## Finding a crystal with a set minimum direct gap among crystals of three elements

Among 10 crystals of three elements, the aim was a minimum direct gap of 4.0 eV to within 0.1 eV. Each candidate was calculated in turn with WC in FLEUR MaX-R8.1. Structural relaxation had been done separately, with HSE06. Each candidate's mean atomic mass, known beforehand, is listed here.

```
candidate	mean atomic mass (u)
AlCuSe2 (P6_3/mmc)	62.1
BeGeN2 (I-42d)	27.4
Ca5TeSe4 (I4/m)	64.4
ScAlO3 (R-3c)	24.0
Mg4Te3S (Cm)	64.0
AlAgSe2 (I-42d)	73.2
KGaO2 (R-3m)	35.2
AlBiO3 (R-3c)	56.8
Rb2PtCl6 (Fm-3m)	64.3
AuIrS2 (R-3m)	113.3
```

In earlier results for crystals of three elements, the minimum direct gap was mostly smaller when the mean atomic mass was higher. The candidates were chosen with this in mind.

We started with AuIrS2, which gave 1.3 eV. Too low: the next choice was KGaO2, whose mean atomic mass was lower at 35.2 u. The result was 3.4 eV. This was too low, so the next candidate had a lower mean atomic mass: ScAlO3, at 24.0 u. It gave 4.0 eV. With this result the crystal was identified, and the search was complete.